### Target minimum direct gap for In4Se3S (R3m) and the pressure that gets there

The question is at what pressure the minimum direct gap of In4Se3S (R3m) reaches 0.319 eV, to within 0.010 eV. It is answered by calculations with PBE+D3(BJ) in VASP 6.6.1. Runs can only be done at 0, 1, 2 and 4 GPa. Nothing in between is available.

At 0 GPa the calculation returns 0.212 eV. As the opening run used the end-most setting and the result was too low, the search can only go one way from here. 2 GPa gave 0.313 eV. That is near enough to 0.319 eV. Search finished after two runs.